Among 13 crystals of space group Cmcm, one is sought whose band gap equals 3.3 eV to within 0.2 eV. Candidates are calculated in turn with HSEsol, using VASP. Structural relaxation preceded these calculations and was carried out with PBEsol.

The mean atomic mass is already known for each candidate and is listed below:

| candidate | mean atomic mass (u) |
|---|---|
| Na2CrO4 | 23 |
| AgBi2 | 175 |
| BaZnSO | 63 |
| NiCN2 | 25 |
| AlSb | 74 |
| SrCaTi2O6 | 32 |
| Li2CrO4 | 19 |
| MgCrO4 | 23 |
| BaSn2S3 | 78 |
| InBr | 97 |
| PbBiClO2 | 97 |
| ScBiSO2 | 64 |
| Na2SO4 | 20 |

The choice follows a trend seen in earlier results for crystals of space group Cmcm, in which a higher mean atomic mass mostly goes with a smaller band gap.

The first calculation concerns Na2CrO4, and the result is 4.1 eV. Since the value is too high, SrCaTi2O6 is calculated next, its mean atomic mass (32 u) being higher. The result is 3.5 eV. The search thus ends with this crystal, whose value matches the target of 3.3 eV within the tolerance.